**Target electron mean free path at 300 K of NbB2 (P6/mmm): determination of the strain along [0001] under uniaxial stress**

The strain along [0001] under uniaxial stress is sought at which NbB2 (P6/mmm) has an electron mean free path at 300 K of 6.89 nm within 0.05 nm. Each run is an r2SCAN calculation in the unnamed plane-wave code. The choice of setting is restricted to -1, -0.5, 0, +0.5 and +1 %.

The first run, at 0 %, gives 6.70 nm. Too low. One run gives no direction, so a second is made at -1 %: 7.20 nm. By a straight line through the last two results, the target lies at about -0.38 %. Run at the nearest setting, -0.5 %: 6.90 nm. The target 6.89 nm is met within the tolerance, which ends the search after three runs.

The table lists every run above in the order in which it was made.

\begin{tabular}{lr}
\hline
strain (\%) & electron mean free path at 300 K (nm) \\
\hline
0 & 6.70 \\
-1 & 7.20 \\
-0.5 & 6.90 \\
\hline
\end{tabular}